## Biaxial strain in the (100) plane needed to reach a target density in Al2Cu2SbPCl2 (C2)

Using PET-OMat-S in UPET, we determine at which biaxial strain in the (100) plane the density of Al2Cu2SbPCl2 (C2) comes to 3.30 g/cm³, within 0.01 g/cm³. For this question, results exist at -1.6, -0.8, 0, +0.8 and +1.6 % only.

We begin at 0 %, where the calculation gives 3.26 g/cm³.

The value so far is too low. Since stretching a crystal usually lowers its density, the next setting to try is -1.6 %, which gives 3.30 g/cm³. The value is within the tolerance, which completes the search after two runs.